The question is which biaxial strain in its plane gives GeSnSe4 (single layer) an electron affinity of 5.284 eV, with a tolerance of 0.020 eV. Runs with PBE0@PBE in GPAW 26.7.0 settle it. The crystal structures used here come from an earlier relaxation with PBE. Our calculations admit no settings other than 0, +0.8, +1.6 and +3.2 %.

A first calculation at 0 % returns 5.156 eV. An extreme setting starts the search, and its result falls short of the target. This leaves candidates on one side only. Among them, +1.6 % comes next and gives 5.247 eV. The last change points the right way without reaching the target, so we push on to +3.2 %. There we find 5.336 eV. The search ends without a setting inside the tolerance. The results for +1.6 % and +3.2 %, which are adjacent, bracket the target 5.284 eV. Of these, +1.6 % comes closest and gives 5.247 eV. Interpolating linearly between them yields about +2.27 % for the target.